Among 11 films that contain zinc, a crystal with a band gap of 1.424 eV ± 0.100 eV is sought. Candidates are calculated one by one with PBEsol in the unnamed plane-wave code. Table: mean nearest-neighbour distance of the candidates, from earlier calculations.

| candidate | crystal structure | film | mean nearest-neighbour distance (Å) |
|---|---|---|---|
| Zn3Ga3CuAu2(10-10) | – | 12 Å, Cu at the surface | 2.5549 |
| ZnSnO3(001) | C2/m | 17.6 Å | 1.9491 |
| ZnAlNO(100) | Pca2_1 | 13.7 Å | 1.8404 |
| Zn2GaNO2(100) | Cmc2_1 | 4.8 Å | 1.8965 |
| Zn5Au(10-10) | P-62m | 12.4 Å | 2.6097 |
| ZnBeGeSnP4(100) | I-4 | 5.4 Å | 2.2459 |
| MgZn2Hg2Te5(100) | I-4m2 | 8.9 Å | 2.6655 |
| ZnGaCuIr(100) | I-4m2 | 9.5 Å | 2.5400 |
| ZnCN2(110) | I-42d | 12.4 Å | 1.4006 |
| ScZnAlO4(11-20) | R3m | 8.0 Å | 1.8889 |
| ZnTe(110) | zinc blende | 6.4 Å | 2.5839 |

The selection uses a trend seen in earlier results for films that contain zinc: a larger mean nearest-neighbour distance mostly comes with a smaller band gap.

The search begins with ScZnAlO4(11-20), for which the calculated band gap is 3.072 eV. Above target, so the next choice is ZnGaCuIr(100), with a larger mean nearest-neighbour distance of 2.5400 Å. It yields 0.000 eV. Linear estimate from the last two points: target at a mean nearest-neighbour distance of about 2.2382 Å. Closest remaining candidate: ZnBeGeSnP4(100), at 2.2459 Å. Result: 0.000 eV. Below target, so the next choice is Zn2GaNO2(100), with a smaller mean nearest-neighbour distance of 1.8965 Å. It yields 1.703 eV. By a linear estimate, the target corresponds to a mean nearest-neighbour distance of roughly 1.9537 Å. Of those left, ZnSnO3(001), at 1.9491 Å, is the closest and yields 1.361 eV. This crystal satisfies the tolerance for the target value 1.424 eV, which ends the search after five runs.